Here is a search problem. Which of these 12 crystals of space group Pnma has an effective hole mass of 2.21 mₑ to within 0.10 mₑ? We answer it with GPAW at the PBEsol level, one candidate after another. Here is the minimum direct gap of each candidate, taken from earlier calculations.

\begin{tabular}{lr}
\hline
candidate & minimum direct gap (eV) \\
\hline
Ba5P4 & 0.95 \\
LuYO3 & 4.25 \\
CsCaI3 & 3.44 \\
BaCl2 & 4.86 \\
TlPbBr3 & 2.47 \\
PbCl2 & 3.87 \\
CsCSN & 4.19 \\
V2PbO6 & 2.02 \\
Lu2S3 & 0.44 \\
MgSiO3 & 5.92 \\
BaF2 & 7.01 \\
BaZrS3 & 0.91 \\
\hline
\end{tabular}

This trend holds for crystals of space group Pnma in earlier results: a larger minimum direct gap mostly comes with a larger effective hole mass. It helps us decide which candidate to try.

As a first try we take MgSiO3. The calculated effective hole mass is 1.40 mₑ. This is too low, so a crystal with a larger minimum direct gap is chosen next: BaF2, with a minimum direct gap of 7.01 eV. It gives 2.22 mₑ. That matches the target of 2.21 mₑ, so the search ends with this crystal.